We look for the pressure that brings the minimum optical phonon frequency of MoS2 (R3m) to 301.00 cm⁻¹, with a tolerance of 0.50 cm⁻¹, using MACE-MPA-0+D3(BJ) calculations in MACE. The set of available settings is limited to 0, 0.5, 1 and 2 GPa.

Starting at 0 GPa, we obtain 290.41 cm⁻¹. At the extreme setting the value is too low. With no setting further out to try, the search has to continue on the opposite side, and 1 GPa is the next candidate. Its result is 295.75 cm⁻¹. A straight line through the last two runs reaches the target at about 1.98 GPa. The nearest available setting is 2 GPa, which gives 300.72 cm⁻¹. This is within the tolerance, so the search stops here.